At which biaxial strain in the (110) plane does the density of LiInO (P4/mmm) come to 5.537 g/cm³? The tolerance is 0.010 g/cm³. Runs are done with PBEsol in VASP. The choice is limited to 0, +1.5, +3 and +4.5 %. Runs at other settings are not possible.

The first run is at 0 %. It gives 5.762 g/cm³. The value so far is too high. It is known that stretching a crystal usually lowers its density. So the next setting is +3 %. It gives 5.622 g/cm³. Drawing a straight line through the two latest runs points to about +4.8 %. So the next run is at +4.5 %, which gives 5.538 g/cm³. This is close enough. The search is complete after three runs.